The question is at which biaxial strain in the (100) plane the mean nearest-neighbour distance of YTaO4 (P2/c) reaches 1.969 Å, within 0.001 Å. Calculations with PBEsol in VASP 6.6.1 answer it. Calculations can be performed at -3, -1.5, 0, +1.5 and +3 % and at no other setting.

At 0 %, the first run gives 1.978 Å. The last result was too high. It follows from physics that stretching a crystal usually moves its atoms apart. The search accordingly proceeds to -3 %. The run gives 1.969 Å. This matches the target of 1.969 Å closely enough. The search ends.